The aim is a band gap of 3.06 eV, within 0.08 eV, among 9 crystals of space group R3m that contain sulfur. Each candidate gets its own mBJ calculation in VASP 6.6.1. For the structures, a prior PBE relaxation was used. Below, each candidate with its mean atomic mass, which is known beforehand.

```
candidate,mean atomic mass (u)
AgGaS2,60.4
MgCdS2,50.2
Mg2SeS,39.9
Mg2Zn3SeS4,45.2
Mg2Hg3SeS4,85.8
Mg2Zn5SeS6,46.2
Cd4Te2SeS,102.0
SnPbTeS,121.4
Mg2Cd3SeS4,59.3
```

Among crystals of space group R3m that contain sulfur, a higher mean atomic mass has mostly gone with a smaller band gap in earlier results, so the choice is made with that in mind.

First candidate: Mg2Zn5SeS6, with a band gap of 3.29 eV. Too high. Next is MgCdS2, which has a higher mean atomic mass (50.2 u), giving 3.06 eV. Close enough to 3.06 eV. This crystal is the one, found after two runs.